Screening films with (11-20) faces by surface energy

This search goes through 11 films with (11-20) faces, calculating one surface energy at a time with PBE in Quantum ESPRESSO 7.5, until one comes within 0.10 J/m² of 0.50 J/m². For each candidate we already have the mean nearest-neighbour distance from previous calculations:

```
candidate          crystal structure   film  mean nearest-neighbour distance (Å)
GePb3C2(11-20)                  P3m1  8.0 Å                               2.3226
MgZnCdO3(11-20)                 P3m1  5.0 Å                               1.9539
KBiO3(11-20)                    R-3c  6.0 Å                               2.1949
Zn2Hg2SeS3(11-20)               P3m1  8.2 Å                               2.3997
ZnCdO2(11-20)                    R3m  6.9 Å                               1.9830
Nb2C(11-20)                CdI2 type  4.7 Å                               2.0999
Al2InN3(11-20)                  P3m1  9.8 Å                               1.9054
GeSn3C2(11-20)                  P3m1  7.6 Å                               2.2537
ScAuGe(11-20)                 P6_3mc  6.5 Å                               2.6825
Zn5Se2S3(11-20)                  R3m  5.9 Å                               2.3348
TaNbC2(11-20)                  P-6m2  6.2 Å                               2.1041
```

We can narrow the search with a trend seen in earlier results for films with (11-20) faces: those with a larger mean nearest-neighbour distance mostly have a lower surface energy.

First, we calculate Zn5Se2S3(11-20). The result is 0.37 J/m². Too low. The next choice is GePb3C2(11-20), with a smaller mean nearest-neighbour distance of 2.3226 Å, and it yields 0.47 J/m². That is close enough to 0.50 J/m², and the search among the crystals is complete.